**Crystals of space group P-31m with a desired elastic constant C33**

r2SCAN calculations in VASP 6.6.1, one candidate at a time, are used to find which of 9 crystals of space group P-31m reaches an elastic constant C33 of 106.89 GPa within 3.00 GPa. Previously calculated volumes per atom of the candidates are given below.

```
candidate  volume per atom (Å³)
Ta2N                     13.335
PbSb2O6                  14.713
CdAs2O6                  11.134
SrAs2O6                  12.510
PbAs2O6                  12.735
CaAs2O6                  11.549
SrPd2O6                  13.873
SrNi2O6                  12.232
SrPt2O6                  14.168
```

Earlier results show that crystals of space group P-31m with a larger volume per atom mostly have a lower elastic constant C33. The selection follows this trend. First, SrNi2O6 is calculated: 141.33 GPa. The result exceeds the target. Next is PbAs2O6, with a larger volume per atom of 12.735 Å³, which yields 159.42 GPa. Contrary to the rule of thumb, PbAs2O6 moved the result away from the target. The volume per atom alone does not decide, and the search goes on. Since the value lies above the target, we turn to Ta2N, whose volume per atom is larger at 13.335 Å³. It gives 502.54 GPa. Ta2N departs from the expected trend, moving away from the target. Factors beyond the volume per atom matter, and the search continues. To lower the result, the next candidate has a larger volume per atom: PbSb2O6 at 14.713 Å³, yielding 108.33 GPa. The search stops here: this is the crystal sought.